## Which thickness of a film with (010) faces gives BaSbBr (Fdd2) the wanted electron affinity

At which thickness of a film with (010) faces does the electron affinity of BaSbBr (Fdd2) reach 3.16 eV, within 0.03 eV? We answer this with PBEsol calculations in GPAW 26.7.0. Runs are possible only at 5.1, 7.7, 10.2 and 12.8 Å, so the answer is limited to these settings.

We start at 12.8 Å and obtain 3.35 eV. Run one was made at the edge of the available settings. Its value was too high, which leaves settings on one side only. Setting 10.2 Å comes next and gives 3.17 eV. This is within the tolerance, so the search stops here.